Calculations with PET-MAD-S 1.6 in UPET were used to find the biaxial strain in the (0001) plane at which the strain normal to the plane of ZrMo2N3 (P-3m1) is 0.6 %, within 0.1 %. Only -2, -1, +1 and +2 % can be run, and nothing in between.

First run, at -2 %: 1.1 %. The last value is too high, and a crystal that is stretched in a plane usually gets thinner across it. The next setting is therefore -1 %, with a result of 0.6 %. That is close enough to 0.6 % to be within the tolerance, so no further runs are needed.